The task is to find, among 12 crystals of space group P2/m, a crystal with a formation energy of -1.5918 eV/atom, within 0.0700 eV/atom. Each candidate is calculated in turn with PBE in VASP. Earlier calculations give the volume per atom of each candidate, listed below.

| candidate | volume per atom (Å³) |
|---|---|
| TiMo3N4 | 9.98 |
| AlInCu2O4 | 12.20 |
| Ta2NbWO8 | 11.83 |
| TiTaAl2 | 17.01 |
| AlAg5 | 17.42 |
| NiCu2Ag | 13.18 |
| Zn3Pt4Si3 | 16.01 |
| Ta2VMn | 15.27 |
| CaGa2C2 | 14.99 |
| VCrW2N4 | 9.40 |
| YAl5N6 | 9.57 |
| CoNiRu2Si8 | 14.11 |

For crystals of space group P2/m, earlier results suggest a simple guide: a larger volume per atom usually comes with a higher formation energy.

For Ta2NbWO8, the first candidate, we obtain -2.3773 eV/atom. We need to go up, so we try a larger volume per atom: CaGa2C2 at 14.99 Å³, which gives 0.4909 eV/atom. Linear estimate from the last two results: a volume per atom of about 12.70 Å³. The nearest remaining candidate is NiCu2Ag, with 13.18 Å³, and it gives 0.1394 eV/atom. We need to come down, so we try a smaller volume per atom: AlInCu2O4 at 12.20 Å³, which gives -1.5468 eV/atom. This is close enough, so the search ends with this crystal after four runs.